Aim: find the thickness of a hydrogen-capped film with (110) faces at which C (diamond) has an electron affinity of 1.03 eV, within 0.01 eV, using PBE in the unnamed code. We can run at 3.8, 6.3, 8.8 and 11.4 Å only.

The first run, at 11.4 Å, gives 1.00 eV.

The opening run took the outermost setting and fell short of the target. This leaves a single direction open. Moving to 6.3 Å gives 1.04 eV. With this result inside the tolerance, the search is complete.